Calculations with rSCAN in GPAW 26.7.0 are used to find the pressure at which Cu (fcc) has a density of 9.677 g/cm³, within 0.030 g/cm³. Runs are possible only at the following settings: 0, 2.5, 5, 7.5 and 10 GPa.

A value of 9.148 g/cm³ results from the initial run at 0 GPa.

The value obtained so far is too low. Since pressure raises the density, 2.5 GPa was run next, and 9.287 g/cm³ was obtained.

A straight line through the last two runs reaches the target at about 9.5 GPa. The nearest available setting, 10 GPa, gives 9.664 g/cm³.

This lies within the tolerance of the target, and the search is stopped here.